Goal: find the thickness of a film with (10-10) faces at which the density of states near the Fermi level of CrSb (NiAs type) reaches 0.525 states/eV per atom, within 0.005 states/eV per atom. Calculations with PBEsol in VASP 6.6.1. Only 3.4, 6.8, 10.3 and 13.7 Å are open for calculation.

The first calculation, at 13.7 Å, returns 0.516 states/eV per atom. Too low on the first run, which already used an extreme setting. The search can only continue on the opposite side. 10.3 Å gives 0.528 states/eV per atom. Close enough to the target of 0.525 states/eV per atom. Search finished.